## Among crystals that contain copper, a crystal with the wanted volume per atom

We are looking among 15 crystals that contain copper for one with a volume per atom of 11.62 Å³, to within 0.40 Å³. Each candidate is calculated separately with SevenNet-l3i5 in SevenNet. The table below lists the mean atomic mass of each candidate, which is already known.

| candidate | structure | mean atomic mass (u) |
|---|---|---|
| CuSe | zinc blende | 71.26 |
| LaYCu2Sb4 | P4mm | 105.24 |
| Cu7Ag | P-6m2 | 69.09 |
| AlGaCu2S4 | I-4 | 44.00 |
| Cu2Pt | P-3m1 | 107.39 |
| Cu6AsPO8 | P23 | 38.45 |
| CoNiCu | Imm2 | 60.39 |
| AlInCu2O4 | P-3m1 | 41.61 |
| GaCu6Sn | Pmm2 | 71.21 |
| CuO | zinc blende | 39.77 |
| ZnCu2GeSe2S2 | Fmm2 | 60.90 |
| TiCu | CsCl type | 55.71 |
| Zr3Cu4Pb2 | P-62m | 104.70 |
| InCuPtSn | F-43m | 123.04 |
| CoNi3Cu8 | Pm-3m | 61.95 |

Among crystals that contain copper, a higher mean atomic mass mostly goes with a larger volume per atom, according to earlier results. This tells us where to look first.

We begin with ZnCu2GeSe2S2 and obtain 20.74 Å³. Too high. The next candidate is Cu6AsPO8, with a lower mean atomic mass of 38.45 u, and it gives 11.50 Å³. This is within the tolerance, so the search ends with this crystal after two runs.